# Screening crystals of space group P-1 that contain oxygen by density

Among 10 crystals of space group P-1 that contain oxygen, the aim is to find one with a density of 7.5 g/cm³, within 0.1 g/cm³, by calculating the density with r2SCAN in VASP for one candidate after another.

The table below lists the mean atomic mass, already known, for each candidate.

| candidate | mean atomic mass (u) |
|---|---|
| Hf2N2O | 80.2 |
| Li3AlMo2As2O14 | 27.9 |
| ScV2GaO8 | 28.7 |
| Li3GaMo2As2O14 | 29.8 |
| Li2VWO4 | 39.1 |
| HfSiGeSnO8 | 43.8 |
| Li4V2WMoO8 | 33.6 |
| ZnGe2O5 | 36.3 |
| V2GaInO8 | 34.5 |
| Li3InMo2As2O14 | 31.9 |

Among crystals of space group P-1 that contain oxygen, a higher mean atomic mass has mostly gone with a higher density in earlier results, and this guides the search.

First comes ScV2GaO8, with a density of 4.7 g/cm³. Too low a result calls for a higher mean atomic mass, and Li2VWO4, with 39.1 u, gives 7.5 g/cm³. Since this is within the tolerance of the target value, this crystal is the one that was looked for, found after two runs.